This search looks for a crystal with a defect formation energy of 2.1 eV, within 0.2 eV, among 10 point defects in crystals that contain oxygen. The defect formation energy is calculated with PBEsol in CP2K, one candidate at a time.

For each candidate, the maximum shift of a host atom is already known from earlier calculations. The table shows these values.

```
candidate     crystal structure                                             defect  max. shift of a host atom (Å)
Ba2SrHfTi2O9               P3m1                  Sr interstitial, cell of 31 atoms                          1.190
Hf3GeO8                      C2          O vacancy (site 4 of 4), cell of 23 atoms                          0.380
SrO                   rock salt                        O vacancy, cell of 31 atoms                          0.066
SiO2                     P3_221                  Li interstitial, cell of 28 atoms                          0.231
InCu7O4                    C2/m         Cu vacancy (site 4 of 4), cell of 23 atoms                          0.214
HfTi3O8                    P2/m                   O interstitial, cell of 25 atoms                          0.276
LiBO2                    P2_1/c          O vacancy (3-fold site), cell of 31 atoms                          0.633
Si3GeO8                      P1  Ge-on-Si antisite (site 2 of 3), cell of 24 atoms                          0.525
SnPbO3         cubic perovskite                       Sn vacancy, cell of 39 atoms                          0.445
GeO2                       Pa-3                        O vacancy, cell of 23 atoms                          0.303
```

In earlier results for point defects in crystals that contain oxygen, the maximum shift of a host atom and the defect formation energy mostly rise together. Candidates with a larger maximum shift of a host atom are therefore expected to have a higher defect formation energy. This guides the choice. The first calculation is for the O vacancy in SrO. The defect formation energy is 0.9 eV. This result is too low. The next candidate therefore has a larger maximum shift of a host atom. It is the Li interstitial in SiO2, with a maximum shift of a host atom of 0.231 Å. Its result is 1.5 eV. The last two results define a straight line in maximum shift of a host atom. This line meets the target near 0.396 Å. The O vacancy in Hf3GeO8 is nearest to that, at 0.380 Å, and gives 4.2 eV. From the two latest results, a linear estimate puts the target at a maximum shift of a host atom of 0.264 Å. The next candidate is the O interstitial in HfTi3O8, whose maximum shift of a host atom is 0.276 Å. The calculation gives 2.4 eV. The search is complete, and it did not find the wanted crystal. Its maximum shift of a host atom should fall between 0.231 Å and 0.276 Å, given the results and the rule used to choose candidates. No remaining candidate falls there. The closest result, 2.4 eV, belongs to the O interstitial in HfTi3O8. This took four runs in all.